Finding the share of W replaced by Zr at which the lattice parameter c of W7Mo (P-4m2) is 5.035 Å, within 0.001 Å, took several PBEsol calculations in VASP 6.6.1, which I describe below. Bear in mind that the calculations can be set up at 0, 3.57, 7.14 and 14.29 % and at no other settings.

The first run, at 0 %, gave 5.017 Å. Because the run at the end of the range already gave too low a value, the remaining candidates all lay on one side of it. Of those, 7.14 % was next, and it gave 5.035 Å. Since this lies within the tolerance, the search was complete after two runs.